For Mn6GeSnC2 (P4/mmm), the biaxial strain in the (001) plane is varied until the density reaches 8.676 g/cm³, within 0.030 g/cm³. Each value comes from PBEsol in VASP. Only the settings -4.5, -3, -1.5 and 0 % are available for runs.

Starting at 0 %, the result is 8.289 g/cm³. Stretching a crystal usually lowers its density. With the value so far too low, the search continues at -1.5 %, which yields 8.477 g/cm³. A straight line through the last two runs reaches the target at about -3.1 %. The nearest available setting is -3 %, which gives 8.668 g/cm³. This matches the target of 8.676 g/cm³ within tolerance. The search stops after three runs.